Target strain normal to the plane for RbInH8N4 (P4/n): search over biaxial strain in the (001) plane

Calculations with PBEsol in VASP are used to determine the biaxial strain in the (001) plane at which the strain normal to the plane of RbInH8N4 (P4/n) equals 0.54 %, within 0.10 %. Calculations are available only at the following settings: -1.5, -0.75, +0.75 and +1.5 %.

Run 1 is made at +1.5 % and gives -1.17 %. It is known that a crystal that is stretched in a plane usually gets thinner across it. As the value was too low, the search moved to +0.75 %, and the result was -0.57 %. The linear estimate from the last two runs is about -0.64 %. The run is made at -0.75 %, the nearest available setting, and gives 0.58 %. This is within the tolerance, and the search was stopped after three runs.